**Finding the strain along [001] under uniaxial stress that gives TiO2 (I4_1/amd) its target minimum optical phonon frequency**

This memo tracks a search: for TiO2 (I4_1/amd), what strain along [001] under uniaxial stress brings the minimum optical phonon frequency to 104.97 cm⁻¹ within 0.50 cm⁻¹? Each run uses PBE in Quantum ESPRESSO 7.5. The choice is restricted to the settings we can actually run, which are -2.25, -1.5, -0.75 and 0 %.

The first run, at 0 %, gives 111.54 cm⁻¹. Run one was already at the end of the range, and the value was too high. That leaves one direction to go, so the next run used −1.5 %. Result: 104.63 cm⁻¹. That is inside the tolerance, so the search stops here after two runs.